## Searching crystals of space group I-42m for a target mean nearest-neighbour distance

Which of 12 crystals of space group I-42m has a mean nearest-neighbour distance of 2.1631 Å, within 0.0100 Å? We calculate the mean nearest-neighbour distance for one candidate at a time, with rigid-ion Morse in LAMMPS.

Here are the candidates with their mean atomic mass, which is already known.

```
candidate,mean atomic mass (u)
SrCaSn2O6,46.1
BaCaZr2O6,45.6
CaLi2SiO4,18.3
BaCaSn2O6,51.1
BaSrZr2O6,50.3
SrAl2SnO6,35.6
BaSc2ZrO6,41.4
SrCaTi2O6,31.9
BaTiAl2O6,33.5
Ba6SiGeO10,60.3
SrSc2ZrO6,36.5
BaZrAl2O6,37.9
```

For crystals of space group I-42m, earlier results point one way. When the mean atomic mass is higher, the mean nearest-neighbour distance is mostly larger too. That helps decide which candidate to try. The first candidate is BaCaZr2O6. Its mean nearest-neighbour distance comes out at 2.2047 Å. The result is above the target. We turn to a crystal with a lower mean atomic mass: BaZrAl2O6, at 37.9 u. Its result is 2.0254 Å. That falls short. Next is BaSc2ZrO6, whose mean atomic mass is higher at 41.4 u. The calculation yields 2.1623 Å. That is close enough to 2.1631 Å. The search among the crystals ends here.